A target band gap of 2.20 eV, with a tolerance of 0.01 eV, is set for Al2Ga3InN6 (R3). The required biaxial strain in the (11-20) plane is located by calculations with PBEsol+D3 in SIESTA 5.4.2. Before these calculations, the structures were relaxed with r2SCAN. Calculations can be carried out at -3, -2, -1 and 0 % and at no other settings.

The first run, at 0 %, gives 2.05 eV. The first run was made at one end of the available settings, and its value was too low. Only settings on one side remain, so -2 % was run next. It gave 2.16 eV. A straight-line estimate through the last two points gives about -2.7 %. The nearest available setting is -3 %, and it yields 2.20 eV. The tolerance is met, and the search is concluded after three runs.